We want the share of As replaced by P at which the mean nearest-neighbour distance of AlGaIn2As4 (Pmm2) reaches 2.4652 Å, within 0.0050 Å. PBE+D3 calculations in CP2K answer this. Only a fixed set of settings is available: 0, 25, 50, 75 and 100 %.

The search starts at 0 %, with a result of 2.5338 Å. The first run used a setting at one end of the range and gave a value that is too high. Only settings on one side remain. The next run therefore uses 50 %, which gives 2.4677 Å. This is close enough. We end the search here.